### Matching a required formation energy within a set of crystals of space group P6_3/m

Among 9 crystals of space group P6_3/m, one with a formation energy of -2.2547 eV/atom (within 0.0600 eV/atom) is sought. Candidates are calculated one after the other with LDA in CP2K 2026.2.

Earlier calculations provide mean nearest-neighbour distance for all candidates, as summarised below.

| candidate | mean nearest-neighbour distance (Å) |
|---|---|
| Cr3TlTe3 | 2.65 |
| TlNi3Te3 | 2.63 |
| Ge3N4 | 1.81 |
| Mn3TlTe3 | 2.62 |
| TlFe3Te3 | 2.66 |
| LaH3O3 | 1.20 |
| Si3N4 | 1.72 |
| Ge3Sb2O9 | 1.76 |
| Sn3N4 | 2.00 |

For crystals of space group P6_3/m, earlier results show that a larger mean nearest-neighbour distance mostly goes with a higher formation energy. This was used to guide the choice.

The first candidate is Cr3TlTe3, for which a formation energy of -0.1669 eV/atom is obtained. As the result is above the target, LaH3O3 was chosen next for its smaller mean nearest-neighbour distance (1.20 Å). This gives -2.2315 eV/atom. This is therefore the crystal that was being looked for, with the target of -2.2547 eV/atom met within tolerance.